## Finding the pressure that gives NiCuTeSe (R3m) a chosen lattice parameter c

We want the pressure at which NiCuTeSe (R3m) has a lattice parameter c of 17.5859 Å, give or take 0.0400 Å, and find it with PET-MAD-S 1.6 in UPET 0.3.1. The runs are restricted to 0, 4, 8 and 12 GPa. No other settings can be used.

A first calculation at 0 GPa yields 18.3117 Å.

So far the result is too high, and we know that pressure usually shortens the lattice parameters. That points to 4 GPa as the next setting. It gives 18.0334 Å.

The linear estimate based on the last two results is about 10.4 GPa, so the next run is at 12 GPa, the nearest available setting. It gives 17.5883 Å.

That is close enough to the target of 17.5859 Å, and the search stops after three runs.